Among 12 crystals that contain phosphorus, we are looking for a Debye temperature of 657.4 K, within 20.0 K, calculating one candidate after another with PET-OMat-S in UPET 0.3.1.

Earlier calculations already give the volume per atom of each candidate, listed below.

```
candidate         volume per atom (Å³)
Al3In3P2N4 (Cm)                  15.94
In3BP4 (P-43m)                   21.89
Al4PN3 (P-43m)                   12.85
Fe2PI (R-3m)                     16.27
HgPSe2 (R-3m)                    22.16
Si3P4 (P6_3)                     21.67
LiBeP (P4/nmm)                   13.00
Al3InP4 (P-43m)                  22.11
CoPO4 (P3_121)                   14.18
AlTlAsP (Pmn2_1)                 25.60
HfVAsP (Imm2)                    16.72
AlP (rock salt)                  16.22
```

For crystals that contain phosphorus, past results suggest that a lower Debye temperature usually comes with a larger volume per atom. We pick candidates with that in mind. Starting with Al4PN3, we get a Debye temperature of 753.3 K. That is too high, so we moved to a crystal with a larger volume per atom: Al3In3P2N4, at 15.94 Å³. It gives 394.1 K. From the last two points, a straight line suggests a volume per atom of about 13.67 Å³. We picked CoPO4, the closest remaining candidate at 14.18 Å³, and got 316.1 K. Contrary to the rule of thumb, CoPO4 took us further from the target. Clearly the volume per atom doesn't decide everything, and the search goes on. Since we fell short, the next candidate is LiBeP, whose volume per atom is smaller at 13.00 Å³. It comes out at 667.4 K. With that, we have found the crystal we wanted, and no further candidates need checking.